### Cu (fcc): finding the right share of Cu replaced by Al for a target density

This search looks for the share of Cu replaced by Al that brings the density of Cu (fcc) to 3.87 g/cm³ (tolerance 0.30 g/cm³). Calculations use PET-OMAD-S in UPET. The available settings are limited to 0, 25, 50, 75 and 100 %, and the answer must be sought among these.

We started at 0 % and got 9.32 g/cm³. Since the first run already used an extreme setting and its value was too high, the search can only move one way. 25 % is next and gives 7.56 g/cm³. A straight line through the last two runs hits the target at about 77 %. The nearest available setting is 75 %, which gives 4.08 g/cm³. That is within the tolerance, so the search stops here after three runs.